At which shear strain between [0001] and [1-100] does the Young's modulus of GaBP2 (R3m) reach 185.82 GPa, within 0.50 GPa? Calculations with PBEsol in Quantum ESPRESSO can answer this. Runs were possible at a fixed set of settings only. These were 0, +1.8, +3.6 and +5.4 %.

The first run is at +3.6 %. It gives 189.20 GPa. That is too high. One run does not show which way to go, so we try +1.8 %. It gives 194.74 GPa. Fitting a straight line to the last two runs gives about +4.7 %. So the next run is at +5.4 %. It gives 185.75 GPa. This is close enough to the target of 185.82 GPa. The search stops after three runs.

Here are all the runs from this search, in the order they were carried out.

<table>
<tr><th>strain (%)</th><th>Young's modulus (GPa)</th></tr>
<tr><td>3.6</td><td>189.20</td></tr>
<tr><td>1.8</td><td>194.74</td></tr>
<tr><td>5.4</td><td>185.75</td></tr>
</table>